Finding a crystal with a given transverse speed of sound among crystals of space group P4/mmm that contain oxygen

The target is a transverse speed of sound of 2.32 km/s, within 0.07 km/s. The candidates are 9 crystals of space group P4/mmm that contain oxygen. Each is calculated in turn with r2SCAN in VASP. For every candidate, the mean atomic mass is already known. It is listed below.

| candidate | mean atomic mass (u) |
|---|---|
| Sr2Ti2O5 | 39 |
| KLaSn2O6 | 51 |
| YBi2ClO4 | 76 |
| BaSrZr2O6 | 50 |
| K2TaNbO6 | 45 |
| BaSrHf2O6 | 68 |
| Ba6SiGeO2 | 96 |
| BaCaZr2O6 | 46 |
| BaTaNO2 | 73 |

For crystals of space group P4/mmm that contain oxygen, mean atomic masses and transverse speeds of sound mostly move in opposite directions in earlier results. So a higher mean atomic mass points to a lower transverse speed of sound. The choice follows this rule. The first calculation is for BaSrZr2O6. It yields 4.14 km/s. The value is too high. We choose Ba6SiGeO2, whose mean atomic mass is higher, at 96 u. It returns 2.33 km/s. That is the crystal we wanted. The search took two runs.